# ZrTi2NbSi6Ge2 (C222): search over biaxial strain in the (010) plane for a target in-plane stress

I want to find the biaxial strain in the (010) plane at which the in-plane stress of ZrTi2NbSi6Ge2 (C222) reaches 4.8 GPa, within 0.5 GPa, using PBEsol calculations in VASP. Runs are possible at -1.6, -0.8, +0.8 and +1.6 % and at no other setting.

At -1.6 % the result is -5.3 GPa. The current value is too low, and more stretching needs more tensile stress. That points me to +0.8 %, which came out at 2.4 GPa. A straight line through the last two runs reaches the target at about +1.55 %. The nearest setting available is +1.6 %, which gives 4.7 GPa. This is within tolerance, so the search ends after three runs.

All runs from this entry, in the order I carried them out, are in the table below.

| strain (%) | in-plane stress (GPa) |
|---|---|
| -1.6 | -5.3 |
| 0.8 | 2.4 |
| 1.6 | 4.7 |